For ZrTiW2Si4 (Pmm2), which pressure gives a lattice parameter c of 4.862 Å within 0.010 Å? Calculations with PBE in VASP 6.6.1 answer this. Results can be obtained only for 0, 4, 8 and 16 GPa.

First run, at 0 GPa: 4.993 Å. The value so far is too high. Since pressure usually shortens the lattice parameters, the next setting is 8 GPa. It gives 4.868 Å. The result is close enough to 4.862 Å. The search ends here, after two runs.